Which of 15 crystals of space group R-3m has a longitudinal speed of sound of 6.7 km/s, within 0.1 km/s? We calculate the longitudinal speed of sound for one candidate at a time with PET-OMat-S in UPET.

Each candidate's mean atomic mass is already known. It is listed below.

| candidate | mean atomic mass (u) |
|---|---|
| Fe2Co3NiO8 | 34 |
| NiCuRu2 | 81 |
| Zr2NiRuSi2 | 66 |
| Sn5Te3Se2 | 113 |
| Ni2PdPt | 105 |
| Al2Cu2Ag | 58 |
| NiPdSi4 | 46 |
| ZnSiN2 | 30 |
| Li2Cr3SeO8 | 27 |
| In2CN | 64 |
| EuMnO2 | 60 |
| Cu2SbBr | 82 |
| AlCoCu2 | 53 |
| CuScO2 | 35 |
| Ge5Te3Se2 | 90 |

For crystals of space group R-3m, earlier results link the two properties. Those with a higher mean atomic mass mostly have a lower longitudinal speed of sound. The next candidate is chosen on this basis. Candidate 1 is Al2Cu2Ag, with a result of 4.9 km/s. The result is below the target. Next is ZnSiN2, whose mean atomic mass is lower, at 30 u. It gives 7.5 km/s. A straight line through the last two results points to a mean atomic mass of about 39 u. So CuScO2, with 35 u, is next. This gives 6.7 km/s. This crystal meets the target of 6.7 km/s. The search ends here.